Among 13 crystals that contain niobium, we look for one that reaches a maximum zone-centre phonon frequency without LO shift of 691.56 cm⁻¹, within 20.00 cm⁻¹, calculating each candidate with MACE-MPA-0 in MACE 0.3.16. The following table shows the mean atomic mass, known in advance for every candidate.

```
candidate   structure  mean atomic mass (u)
TiNbO4           Pmma                 34.13
Ba2NbAlO6       Fm-3m                 49.05
HfNbV2N4       P4/mmm                 53.66
CsNb2BiO7      P4/mmm                 58.15
NaCaNbBiO6      F-43m                 46.09
NbAlTe2         P-3m1                 93.77
NbW4             Fmmm                165.65
NbAlO4          P-4m2                 30.65
Nb2RuN3         P-3m1                 54.82
ZrNb2VN4         P3m1                 48.00
Zr4NbN5          R-3m                 52.78
TiTaNbIr9        P4mm                170.98
NbGaPb2O6      P4/mmm                 67.30
```

Among crystals that contain niobium, a higher mean atomic mass mostly goes with a lower maximum zone-centre phonon frequency without LO shift, as earlier results show. The search uses this to choose its candidates.

For NbW4, the first candidate, the calculated maximum zone-centre phonon frequency without LO shift is 219.87 cm⁻¹. The result lies below the target. We therefore turn to NbGaPb2O6, whose mean atomic mass of 67.30 u is lower, and obtain 672.31 cm⁻¹. The crystal thus fulfils the condition, and the search ends after two runs.